The aim of this part is to find the strain along [100] under uniaxial stress at which the volume per atom of SiO2 (C222_1) reaches 15.25 Å³, to within 0.03 Å³, using PET-OMAD-S calculations in UPET. Only the settings -0.75, 0, +0.75 and +1.5 % were available for the runs.

Starting at 0 %, the calculation returns 15.35 Å³. Physics gives a clear hint here: stretching a crystal usually gives it more volume. With the value too high, the next setting to try was −0.75 %, and it produced 15.18 Å³. Neither −0.75 % nor 0 % meets the tolerance, although the target of 15.25 Å³ lies between their results and the two settings are neighbours. The closest result is 15.18 Å³, from −0.75 %. Drawing a straight line between both results gives about −0.44 % for the target.